Setting the density of MoSe2 (P6_3/mmc) by biaxial strain in the (0001) plane

At which biaxial strain in the (0001) plane does the density of MoSe2 (P6_3/mmc) reach 7.341 g/cm³, within 0.020 g/cm³? Calculations with LDA in Quantum ESPRESSO 7.5 answer this question. Only the following settings are available for the runs: -1.6, -0.8, 0, +0.8 and +1.6 %.

With the first setting, -1.6 %, the value is 7.440 g/cm³. So far the value is too high. Since stretching a crystal usually lowers its density, the next setting lies on the side that corrects this, and 0 % gives 7.266 g/cm³. From a linear estimate through the last two runs, the target lies at about -0.69 %. The closest setting, -0.8 %, gives 7.352 g/cm³. This lies within the tolerance, and the search ends here.